## Target volume per atom for BaSn2PbO6 (Amm2): scan of biaxial strain in the (001) plane

Calculations with PET-OMAD-S+D3(BJ) in UPET determine the biaxial strain in the (001) plane that brings the volume per atom of BaSn2PbO6 (Amm2) to 13.795 Å³ within 0.020 Å³. Runs are possible only at -1, -0.5, 0, +0.5 and +1 %.

At −0.5 %: 13.534 Å³. The result is too low, and stretching a crystal usually gives it more volume. The search therefore continues with +0.5 %, giving 13.712 Å³. The last two runs, joined by a straight line, put the target near +0.97 %. At +1 %, the closest setting available: 13.802 Å³. That matches 13.795 Å³ within tolerance, and the search stops here, after three runs.